# Finding the pressure that gives Cd2HgSeS2 (P3m1) a chosen mean nearest-neighbour distance

This part searches for a value of the pressure that brings the mean nearest-neighbour distance of Cd2HgSeS2 (P3m1) to 2.554 Å. Results within 0.001 Å count as a match. The method is AM05, and the program is Quantum ESPRESSO. We were limited to runs at 0, 0.5, 1, 1.5 and 2 GPa.

A first run is made at 1.5 GPa. It gives 2.541 Å.

So far the result is too low. Since pressure usually brings the atoms closer together, the next setting should be 0.5 GPa. The run with 0.5 GPa gives 2.554 Å. This is within the tolerance. The search is complete.